The task is to find, among 9 crystals of space group Pn-3m, a crystal with a lattice parameter a of 5.074 Å, give or take 0.070 Å. Calculations with PBE, carried out in CP2K, are made for one candidate after another.

Below, the candidates are listed together with their mean atomic mass, which is already known.

| candidate | mean atomic mass (u) |
|---|---|
| Li2O | 9.96 |
| Hg2O | 139.06 |
| Zn3Sb2 | 87.93 |
| NaLi3O2 | 12.63 |
| Zn3P2 | 51.62 |
| Na2O | 20.66 |
| Zn3As2 | 69.20 |
| Ag2O | 77.25 |
| Cu2O | 47.70 |

Since earlier results for crystals of space group Pn-3m show that a higher mean atomic mass mostly goes with a larger lattice parameter a, the mean atomic mass of each candidate serves as a guide in choosing which one to try.

We start with Zn3As2, for which the calculation gives 5.958 Å.

Being above the target, the result points toward a lower mean atomic mass, so we calculate NaLi3O2 (12.63 u) and find 5.001 Å.

A straight line through the last two results puts the target at a mean atomic mass of about 16.95 u. Of the candidates left, Na2O comes nearest, at 20.66 u, and it gives 5.079 Å.

Because this result meets the target of 5.074 Å within the tolerance, this crystal is the one the search was after.